## Finding the right strain along [0001] under uniaxial stress for a target mean nearest-neighbour distance of Pt (hcp)

Using PBE in Quantum ESPRESSO 7.5, we search for the strain along [0001] under uniaxial stress that gives Pt (hcp) a mean nearest-neighbour distance of 2.7485 Å, within a tolerance of 0.0010 Å. Keep in mind that the runs are limited to -1.5, -0.75, 0, +0.75 and +1.5 %.

We start at 0 % and get 2.7598 Å. Too high so far. A second run at +1.5 %, to learn the direction, gives 2.7488 Å. This lands close enough to 2.7485 Å, and we stop.